Using GLLB-SC in GPAW 26.7.0, I calculate the minimum direct gap of one candidate at a time, looking among 9 crystals of space group C2 that contain selenium for a value of 1.60 eV within 0.03 eV. The crystal structures were relaxed beforehand with PBE.

The mean atomic mass is already known for each candidate, as listed below.

```
candidate    mean atomic mass (u)
Pb6Te3Se2S                    151
GaTlTeSe                      120
K6TaNbSe16                     74
HgCdSe2                       118
MgHg3Ge2Se8                   100
Te5Se                         119
TeSe                          103
MgHg3Sn2Se8                   107
Ge4Se5S3                       65
```

Among crystals of space group C2 that contain selenium, a higher mean atomic mass has mostly gone with a smaller minimum direct gap in earlier results. This guides which candidate I try next.

My first run is for Pb6Te3Se2S. The minimum direct gap is 1.25 eV.

That is too low, so I turn to a crystal with a lower mean atomic mass: GaTlTeSe, at 120 u. It gives 0.78 eV.

The result of GaTlTeSe moved away from the target, against the rule of thumb, so the mean atomic mass is not all that counts. Since the value falls short, I move to a lower mean atomic mass and choose MgHg3Ge2Se8 (100 u). The result is 1.18 eV.

The linear estimate from the last two runs is a mean atomic mass near 79 u. The closest remaining candidate is K6TaNbSe16, at 74 u. It gives 1.61 eV.

It matches the target of 1.60 eV, and I stop after four runs.